Which biaxial strain in the (10-10) plane gives Al3AsP2 (P3m1) a band gap of 1.94 eV, within 0.01 eV? Runs with HSE06@PBE in GPAW settle it. Structures were relaxed beforehand with PBEsol. Only 0, +0.75, +1.5 and +2.25 % are available as settings for the runs.

At 0 %, the first result is 2.03 eV.

The first run used an end setting of the range and its result was too high, so only settings on one side remain. The next is +1.5 %, which gives 1.86 eV.

The linear estimate from the last two runs is about +0.79 %, so the next run is at +0.75 %, the closest available setting: 1.94 eV.

The result is close enough to 1.94 eV, and the search ends here.